The aim is to find, among 13 crystals of space group Immm, one with a formation energy of -1.68 eV/atom to within 0.06 eV/atom. Each candidate was calculated in turn with AM05 in SIESTA 5.4.2. Earlier calculations give the mean nearest-neighbour distance of each candidate:

| candidate | mean nearest-neighbour distance (Å) |
|---|---|
| K2ZnO2 | 2.2664 |
| MgPb2S3 | 2.7607 |
| K2PbO2 | 2.5466 |
| VSn3O8 | 1.9886 |
| ZrTi2V2N5 | 2.0757 |
| Y2AlNi2 | 2.6236 |
| Y2TaNbO8 | 2.0172 |
| Tl2BiAsCl8 | 2.6528 |
| MgCd2S3 | 2.6582 |
| Ti2MoN3 | 2.0904 |
| V3SnO8 | 1.9296 |
| Ti2WN3 | 2.1001 |
| Ti2TaN3 | 2.1138 |

Among earlier results for crystals of space group Immm, those with a larger mean nearest-neighbour distance mostly have a higher formation energy, which guides the choice here.

1. The first candidate is VSn3O8, with a formation energy of -1.80 eV/atom.
2. Below the target, hence a larger mean nearest-neighbour distance: ZrTi2V2N5, with 2.0757 Å, gives -1.70 eV/atom.

So this is the one, and the search is complete after two runs.